# Which pressure gives the target density in Ga4BiAs3 (Pmm2)

Aim: find the pressure at which Ga4BiAs3 (Pmm2) has a density of 6.49 g/cm³, within 0.03 g/cm³. Method: PBEsol, run in VASP. Calculations are limited to 0, 2, 4, 6 and 8 GPa.

Starting at 0 GPa, the value comes out at 5.99 g/cm³. The value so far is too low. Since pressure raises the density, the next setting is 4 GPa, on the side this points to. It gives 6.35 g/cm³. On a linear estimate the target lies at about 5.6 GPa. The nearest setting that can be used is 6 GPa. It gives 6.50 g/cm³. That is within the tolerance, so the search ends here.